**Finding the biaxial strain in the (0001) plane at which ZnNiSe2 (R-3m) reaches a target volume per atom**

The question: at which biaxial strain in the (0001) plane does the volume per atom of ZnNiSe2 (R-3m) reach 16.78 Å³, within 0.02 Å³? We answer it with r2SCAN calculations in the unnamed code. The available settings are -2.4, -1.6, -0.8 and 0 %. No other values can be run.

First run: 0 %. Result: 16.93 Å³.
The current result is too high. We know that stretching a crystal usually gives it more volume. So we move to -1.6 %. The result there is 16.64 Å³.
The linear estimate from the last two runs is about -0.83 %. We take -0.8 %, the closest available setting. The result is 16.79 Å³.
This is within the tolerance. The search ends after three runs.